### Finding a crystal with a given density among crystals of space group P-3m1

Among 9 crystals of space group P-3m1, the task is to identify a crystal whose density equals 4.375 g/cm³ within 0.100 g/cm³. Each candidate in turn is calculated with MACE-MPA-0 in MACE 0.3.16.

For all candidates the mean atomic mass is available in advance, as shown below.

```
candidate   mean atomic mass (u)
Ba3Zr2PbO9                 63.04
VMoC2                      42.73
Mg2SnO4                    33.05
Nb6CN2                     66.38
Ba2SrHf3O9                 69.45
LuScIn2O6                  54.56
HgPb2Se3                  141.98
Al3RhIr2                   94.72
SrHfAl2O6                  41.61
```

Among crystals of space group P-3m1, earlier results show that those with a higher mean atomic mass mostly also have a higher density. This trend guided the choice of candidates.

The first calculation is made for HgPb2Se3 and gives 8.422 g/cm³.

The value exceeds the target, and the search therefore moves to a lower mean atomic mass. For Ba2SrHf3O9, with a mean atomic mass of 69.45 u, the result is 7.874 g/cm³.

With the result too high, Mg2SnO4 is chosen next for its lower mean atomic mass of 33.05 u. It gives 4.383 g/cm³.

This value meets the target within the tolerance, so this crystal is the one being looked for.